# Sc4AlGaIn2N8 (Cm): adjusting strain along [010] under uniaxial stress to reach a prescribed volume per atom

Calculations with PBEsol, performed in VASP, are used to determine the strain along [010] under uniaxial stress at which the volume per atom of Sc4AlGaIn2N8 (Cm) equals 11.269 Å³ to within 0.010 Å³. Calculations are available only at the following settings: 0, +1.5, +3 and +4.5 %.

A first calculation is made at 0 % and returns 10.977 Å³. The result up to this point is too low. Given that stretching a crystal usually gives it more volume, the setting +1.5 % is examined next. It gives 11.070 Å³. A linear estimate from the two latest runs gives approximately +4.7 %. The nearest available setting is +4.5 %, where the result is 11.267 Å³. With this result inside the tolerance, the search is complete after three runs.